For Si3N4 (P6_3/m) I look for the biaxial strain in the (0001) plane that brings the volume per atom to 10.159 Å³, give or take 0.020 Å³, using PET-MAD-S 1.6 in UPET 0.3.1. I can only run the calculations at -1.5, -0.75, 0, +0.75 and +1.5 %.

Run 1, at 0 %, gives 10.392 Å³. The value so far is too high. Since stretching a crystal usually gives it more volume, I moved to -1.5 %, which gives 10.150 Å³. The result matches the target of 10.159 Å³ closely enough, so I end the search. From interpolation between the runs, 10.159 Å³ itself would fall at about -1.444 %.